Among 13 crystals of space group Cm, we searched for one with an effective electron mass of 0.46 mₑ, within 0.02 mₑ, calculating the effective electron mass with r2SCAN in VASP for one candidate at a time. For each candidate, the band gap had been obtained in earlier calculations. These values are shown below.

| candidate | band gap (eV) |
|---|---|
| Zn2Cd9HgS12 | 1.5 |
| AlGa3InSbAs4 | 0.6 |
| AlGaIn3Sb5 | 0.4 |
| Y2ZrSiO7 | 5.2 |
| CsGeBr2Cl | 1.6 |
| Al3Ga4As7 | 1.6 |
| Zn2Pb3Se2S3 | 1.5 |
| Zn5HgTe6 | 1.3 |
| Zn2Cd3HgS6 | 1.4 |
| AlIn3BP5 | 0.7 |
| Y3Sc2InN6 | 0.9 |
| MgSiO3 | 2.1 |
| AlIn2AsP2 | 1.4 |

Earlier results for crystals of space group Cm showed that those with a larger band gap mostly had a larger effective electron mass. This trend guided the choice of candidates.

For CsGeBr2Cl, calculated first, the effective electron mass came out as 0.25 mₑ. This result was too low, so a crystal with a larger band gap was taken next: MgSiO3, with 2.1 eV, gave 0.45 mₑ. This crystal was accordingly the one sought, and no further candidates were examined after two runs.